Here the thickness of a film with (110) faces is varied until the band gap of HgZnTe2 (I-42d) comes to 1.75 eV, allowing 0.02 eV either way. Each run is an HSE12s calculation in the unnamed plane-wave code. For the structures themselves, a relaxation with HSE06 was done first, and these calculations start from it. Runs can be set up at 6.7, 8.9, 11.1 and 13.4 Å, but not at any setting other than these.

A first run at 6.7 Å comes out at 1.99 eV.

The first run used a setting at one end of the range, and its value came out too high. That leaves only the settings on one side, so the next run uses 8.9 Å. It gives 1.92 eV.

Still short of the target, though moving the right way, so I continued to 13.4 Å, which gives 1.67 eV.

The target lies between the results at 8.9 Å and 13.4 Å, so the next run is at 11.1 Å, between the two. It gives 1.76 eV.

This result is close enough to 1.75 eV, and the search ends after four runs.